Finding the biaxial strain in the (010) plane at which MnFeNi2 (Pmmm) has the volume per atom we want

Take MnFeNi2 (Pmmm). We change its biaxial strain in the (010) plane until the volume per atom is 10.66 Å³, within 0.02 Å³. The calculations are PBEsol, done in VASP. There are runs at -1.5, -0.75, 0, +0.75 and +1.5 %. Those are the only settings we can use.

Start with 0 %. The value comes out at 10.83 Å³. The value came out too high. What we know is that stretching a crystal usually gives it more volume. So −0.75 % is the sensible next step. It gives 10.75 Å³. The last two runs define a straight line. That line reaches the target around −1.59 %. So we go to −1.5 %, which gives 10.66 Å³. That is close enough to the target. The search took three runs.